**A screen of crystals that contain yttrium for a given elastic constant C12**

Which of 10 crystals that contain yttrium has an elastic constant C12 of 118.65 GPa, within 2.00 GPa? We calculate the elastic constant C12 for one candidate at a time, with PBEsol in VASP 6.6.1.

The mean nearest-neighbour distance of every candidate is known from earlier calculations. Here they are.

| candidate | structure | mean nearest-neighbour distance (Å) |
|---|---|---|
| Y2MgS4 | spinel | 2.5467 |
| YInCu2 | Heusler | 2.8317 |
| YVAl6 | I4mm | 2.7515 |
| YAlInN3 | P3m1 | 2.2346 |
| YNi2P2 | I4/mmm | 2.3861 |
| YIn5N6 | P-3m1 | 2.3409 |
| LaY2AlO6 | R3 | 2.0598 |
| YAg3B | Pm-3m | 2.3933 |
| YInN2 | P-4m2 | 2.2019 |
| Cs2YAgCl6 | P4/mmm | 2.7671 |

Earlier results hold a useful hint for crystals that contain yttrium. Those with a larger mean nearest-neighbour distance tend to have a lower elastic constant C12. So the mean nearest-neighbour distance guides the search. First we calculate YInN2. Its elastic constant C12 is 69.81 GPa. The result is too low. A crystal with a smaller mean nearest-neighbour distance should help. We choose LaY2AlO6, at 2.0598 Å, and get 117.54 GPa. This crystal meets the target of 118.65 GPa. The search ends after two runs.